## The minimum direct gap of GaSBr (Pmmn) as a function of strain along [010] under uniaxial stress

Calculations with LDA in Elk serve to find the strain along [010] under uniaxial stress that brings the minimum direct gap of GaSBr (Pmmn) to 1.25 eV, to within 0.01 eV. Before these calculations, the geometries were relaxed with PBE+D3(BJ). Calculations are available only at -3.6, -2.4, -1.2 and 0 %, so the answer must be chosen from these settings.

A first calculation at -3.6 % yields 1.13 eV. A value below the target at the extreme first setting leaves only the settings on one side. Of these, -2.4 % comes next and yields 1.19 eV. From a linear estimate based on the last two runs, the target should lie near -1.2 %. The run at -1.2 %, the nearest available setting, gives 1.25 eV. The result is within the tolerance, which ends the search after three runs.